Aim: the strain along [111] under uniaxial stress that brings the density of MgO (rock salt) to 3.602 g/cm³, within 0.008 g/cm³. Method: PET-MAD-S 1.6 in UPET. The set of settings I can compute is fixed to -3, -1.5, 0, +1.5 and +3 %, and no other setting can be checked.

I begin with a run at -1.5 % and obtain 3.646 g/cm³. So far the value is too high. It is known that stretching a crystal usually lowers its density. I therefore choose +1.5 % as the next setting and obtain 3.567 g/cm³. Drawing a straight line through the last two runs puts the target at roughly +0.2 %. I take 0 %, the nearest available, and get 3.607 g/cm³. That meets the target of 3.602 g/cm³ within the tolerance, and the search ends after three runs.